The question is which biaxial strain in the (010) plane brings the mean nearest-neighbour distance of Ti3TaAl8 (Imm2) to 2.7303 Å, within 0.0030 Å. Calculations with PBEsol in VASP answer it. Runs are possible only at -2, -1, 0, +1 and +2 %.

The search starts at 0 %. The result is 2.7128 Å. The value so far is too low. It is known that stretching a crystal usually moves its atoms apart. This points to +1 %. The run there gave 2.7231 Å. A straight line through the last two results points to roughly +1.7 %. The next run uses +2 %, the nearest setting. It yields 2.7313 Å. The value falls inside the tolerance. The search took three runs in all.

The table lists every run described above, in the order made.

```
strain (%),mean nearest-neighbour distance (Å)
0,2.7128
1,2.7231
2,2.7313
```